Let's find, for BaZrO3 (cubic perovskite), the strain along [001] under uniaxial stress at which the volume per atom is 15.323 Å³, allowing 0.010 Å³ either way. The calculations are done with PET-OMat-S in UPET. Our options for the calculation are 0, +0.75, +1.5 and +2.25 %. Any answer has to be one of these.

Our first run is at 0 %, and it returns 15.188 Å³. We are too low at this point. The physics helps here: stretching a crystal usually gives it more volume. So we move to +0.75 %, and that gives 15.253 Å³. Put a straight line through the last two results and it crosses the target around +1.56 %. The closest setting on offer is +1.5 %, which gives 15.318 Å³. So we are within the tolerance of the target and can stop here.